Finding the biaxial strain in the (0001) plane that gives Ga2In2Se3S (P3m1) a chosen volume per atom

For Ga2In2Se3S (P3m1), we search for the biaxial strain in the (0001) plane that brings the volume per atom to 25.38 Å³, accepting any result within 0.09 Å³. All runs use PBE+D3(BJ) in GPAW 26.7.0. Runs are available at -2.4, -1.2, 0, +1.2 and +2.4 % and at no other settings.

The first run, at −1.2 %, gives 25.65 Å³. The value obtained so far is too high. Since stretching a crystal usually gives it more volume, the next run uses −2.4 %, which gives 25.20 Å³. Since −2.4 % and −1.2 % are neighbours among the available settings and the target of 25.38 Å³ lies between their results, there is nothing further to try. Neither result is within the tolerance. The nearer one belongs to −2.4 %, at 25.20 Å³. Interpolating linearly between them, the target would be met at roughly −1.9 %.